Among 11 crystals that contain silicon, one with a density of 5.0 g/cm³, within 0.2 g/cm³, was sought. Each candidate was calculated in turn with r2SCAN in the unnamed code. Known values of the mean atomic mass for the candidates were as follows:

| candidate | structure | mean atomic mass (u) |
|---|---|---|
| Co3PdSi8 | C2/m | 42 |
| TaSiGe | F222 | 94 |
| TiPdRu2Si2 | P-6m2 | 69 |
| HfSi4C5 | P3m1 | 35 |
| HfSi3O8 | P-4m2 | 33 |
| Ta2Si3Ge | F222 | 86 |
| SiGeSn2O8 | P2/m | 39 |
| TiTaPd2Si4 | Pm | 69 |
| Cs3La3Si2I4 | Cc | 115 |
| HfTa3Si4 | Pmmm | 104 |
| VCoSi | half-Heusler | 46 |

Among crystals that contain silicon, earlier results had shown that the density was mostly higher where the mean atomic mass was higher. The candidates were picked with this in mind.

HfSi3O8 came first and gave a density of 2.7 g/cm³. The value was below the target. A higher mean atomic mass was needed, and TiTaPd2Si4, at 69 u, gave 7.6 g/cm³. Drawing a straight line through the last two results gave a mean atomic mass of about 50 u. VCoSi, at 46 u, was closest among those left and gave 5.9 g/cm³. A straight line through the last two results put the target at a mean atomic mass of about 34 u. Of the candidates left, HfSi4C5 came nearest, at 35 u, and gave 5.1 g/cm³. That result was within the tolerance, and the search among the crystals ended with this one.